A wanted elastic constant C12 for VB2 (P6/mmm): finding the right pressure

The task is to find the pressure at which VB2 (P6/mmm) has an elastic constant C12 of 161 GPa, within 2 GPa. For this, calculations are made with PBEsol in VASP. The choice of settings is limited, since a run can be set up only at 0, 5, 10 and 15 GPa.

The search is started at 0 GPa, where 126 GPa is obtained.

The first run was made at an end of the range, and the value obtained was too low. Only the settings on one side therefore remain, so 10 GPa is tried next. It gives 149 GPa.

A linear estimate from the last two runs puts the target at about 15.2 GPa. Since the nearest setting that can be used is 15 GPa, the next run is made there. It gives 160 GPa.

The result is close enough to the target, 161 GPa, and no further runs are needed. In total, three runs were made.